Using r2SCAN in the unnamed code, we determined the biaxial strain in the (0001) plane required for the minimum direct gap of YAlGaInO6 (R3) to equal 3.49 eV within 0.02 eV. Runs are available at -0.5, 0, +0.5 and +1 % and at no other settings.

An initial calculation at +1 % returned 3.38 eV. The result at the limiting setting was too low, which left a single direction open for the search. The value obtained with 0 % was 3.60 eV. The last two results, joined by a straight line, point to about +0.50 %. A calculation at the nearest available setting, +0.5 %, gave 3.49 eV. With this value inside the tolerance, the search was concluded.